**Biaxial strain in the (0001) plane needed for a chosen density in Sb2Te3 (R-3m)**

This search uses MACE-MPA-0+D3(BJ) in MACE to find out at which biaxial strain in the (0001) plane the density of Sb2Te3 (R-3m) comes to 6.86 g/cm³, within 0.01 g/cm³. For this, the options are -4.5, -3, -1.5 and 0 %, with nothing outside that list.

We start at −3 %, which gives 6.76 g/cm³. The current value is too low. It is known that stretching a crystal usually lowers its density, so −4.5 % is the sensible next setting. It gives 6.86 g/cm³. That is within tolerance of the target, so the search stops here after two runs.